### Finding the pressure that gives HfSn3O6 (P4/mmm) a chosen density

For HfSn3O6 (P4/mmm), the task is to find the pressure at which the density equals 7.77 g/cm³ to within 0.01 g/cm³. The runs below are MACE-MPA-0 calculations done in MACE 0.3.16. Keep in mind that the settings are fixed in advance. Only 0, 2, 4 and 6 GPa can be used.

A first calculation at 0 GPa yields 7.51 g/cm³. To correct a value that is too low, we use the fact that pressure raises the density. This leads to 2 GPa, and the run gives 7.60 g/cm³. Following a straight line through the last two points, the target should lie near 5.8 GPa. So the next run is at 6 GPa, the closest setting, and gives 7.77 g/cm³. Since this is close enough to 7.77 g/cm³, the search is complete.

The runs discussed above are gathered in the following table, listed in the order they were carried out.

```
pressure (GPa)  density (g/cm³)
0                          7.51
2                          7.60
6                          7.77
```